## Effect of biaxial strain in the (100) plane on the mean nearest-neighbour distance of La2AlCoO6 (P4/mmm), with a target value in view

Using MACE-MPA-0 in MACE 0.3.16, I look for the biaxial strain in the (100) plane at which La2AlCoO6 (P4/mmm) reaches a mean nearest-neighbour distance of 2.0583 Å, within 0.0009 Å. The settings I can compute are limited to -1, 0, +1 and +2 %.

The first run, at +2 %, gives 2.0760 Å.

My current result is too high, and stretching a crystal usually moves its atoms apart. I therefore chose 0 % and obtained 2.0705 Å.

The value moved the right way but stopped short, so I try -1 %, further along. It gives 2.0585 Å.

It matches the target of 2.0583 Å within the tolerance. Search complete.